## Finding the strain along [001] under uniaxial stress at which CdSnSe2 (P4/mmm) reaches the wanted volume per atom

To see where the volume per atom of CdSnSe2 (P4/mmm) comes to 25.772 Å³ within 0.040 Å³, I varied the strain along [001] under uniaxial stress and calculated each case with PBE in ABINIT. Any run I do has to be at one of -2.4, -1.2, 0, +1.2 and +2.4 %, as no other settings are possible.

Starting at 0 %, I got a value of 25.596 Å³. The last result was too low, and since stretching a crystal usually gives it more volume, +2.4 % was the sensible next setting. That run gave 25.984 Å³.

Following a straight line through the last two results, I expected the target near +1.1 %. So I tried +1.2 %, the nearest setting, and got 25.790 Å³. Close enough to the target, so I stopped here.

I have put all of these runs in a table below, in the order they were done.

| strain (%) | volume per atom (Å³) |
|---|---|
| 0 | 25.596 |
| 2.4 | 25.984 |
| 1.2 | 25.790 |